**Target bulk modulus for Ta (bcc): search over share of Ta replaced by Nb**

This search targets a bulk modulus of 190 GPa, within 1 GPa, for Ta (bcc), varying the share of Ta replaced by Nb. All runs use PBEsol in VASP. Calculations are available only at the following settings: 0, 25, 50, 75 and 100 %.

A first calculation at 100 % gives 184 GPa. The first run used the extreme setting at one end of the available range, and its value was already too low. Only settings on one side of it could therefore raise the value, and the next run used 50 %, which gave 196 GPa.

A linear estimate based on the last two runs points to about 75 %, and the nearest available setting, 75 %, yields 190 GPa. This lies within the tolerance of the target value, and the search ends here.

Table of all runs, listed in the order in which they were carried out:

```
share replaced (%)  bulk modulus (GPa)
100                                184
50                                 196
75                                 190
```